The target is a mean nearest-neighbour distance of 1.8135 Å for AlN (zinc blende), within 0.0005 Å, and the variable to adjust is the thickness of a film with (110) faces. Each run was a calculation with PET-MAD-S 1.6 in UPET 0.3.1. Only a fixed set of settings was available for the calculations, namely 4.6, 6.2, 7.7 and 9.3 Å, so the answer has to be one of these.

A first run was made at 9.3 Å, and the result is 1.8390 Å. The first run used the setting at one end of the available range, and the value it gave was too high. This meant that only the settings on one side of it were left to try, so the next run used 7.7 Å, which gave 1.8341 Å.

The change was in the right direction but too small, so a run was made further along at 4.6 Å, giving 1.8133 Å. This lies close enough to the target of 1.8135 Å, and the search was therefore stopped after three runs.